Here is the question. At which biaxial strain in its plane does the minimum direct gap of Bi2SbAsTe3Se3 (single layer) reach 0.94 eV, within 0.01 eV? We answer it with PBEsol calculations in SIESTA. Nothing between the listed points is computed. The available settings are -2, -1, 0, +1 and +2 %.

First try: 0 %. That gives 0.96 eV. The value is above the target. We do not yet know the direction, so the next run is at +2 %. That gives 0.90 eV. The last two runs define a straight line. That line reaches the target around +0.7 %. So we go to +1 %, which gives 0.94 eV. This meets the target 0.94 eV within the tolerance. No more runs are needed.